This entry searches 8 crystals that contain indium for one with a band gap of 0.36 eV, allowing 0.07 eV. I calculate candidates in turn with HSE03, using the unnamed plane-wave code. Structural relaxation was done beforehand with PBE+D3(BJ).

Each candidate's mean atomic mass is already available and appears in the table below.

```json
[
  {"candidate": "In2SeS2", "structure": "P-3m1", "mean atomic mass (u)": 74.5},
  {"candidate": "InCuCl4", "structure": "P2/m", "mean atomic mass (u)": 53.4},
  {"candidate": "InCuBr4", "structure": "P2/m", "mean atomic mass (u)": 83.0},
  {"candidate": "InS", "structure": "C2/m", "mean atomic mass (u)": 73.4},
  {"candidate": "In3SbTe3Se3", "structure": "Pm", "mean atomic mass (u)": 108.6},
  {"candidate": "GaInS2", "structure": "P-6m2", "mean atomic mass (u)": 62.2},
  {"candidate": "In4TeSeS2", "structure": "P3m1", "mean atomic mass (u)": 91.2},
  {"candidate": "GaInTe2", "structure": "P6_3mc", "mean atomic mass (u)": 109.9}
]
```

For crystals that contain indium, earlier results suggest that a higher mean atomic mass mostly goes with a smaller band gap, and the choice of candidates follows this. Starting with GaInS2, the band gap is 1.73 eV. Too high, so I pick In4TeSeS2, whose mean atomic mass is higher at 91.2 u. Its result is 0.74 eV. The last two results, on a straight line, call for a mean atomic mass near 102.3 u. In3SbTe3Se3 comes closest with 108.6 u and gives 0.00 eV. Summary after three runs: the search found no crystal. With 0.36 eV as the target, the search rule and the results in hand place the wanted mean atomic mass between 91.2 u and 108.6 u, and no remaining candidate has a value there. The closest result was 0.00 eV, for In3SbTe3Se3.